Goal: a mean nearest-neighbour distance of 2.4916 Å (within 0.0030 Å) for TaVSi2 (Pmmm), reached by changing the pressure. Calculations were done with PBE in CP2K. Calculations could be set up at 0, 5, 10 and 20 GPa and at no other settings.

The search began at 0 GPa. The result was 2.5480 Å. Because pressure usually brings the atoms closer together and the last result was too high, the next setting followed directly: 10 GPa. Its run gave 2.5164 Å. Drawing a straight line through the last two results put the target near 17.8 GPa. The closest setting we could use was 20 GPa. It gave 2.4899 Å. That result met the target of 2.4916 Å, and no further runs were made.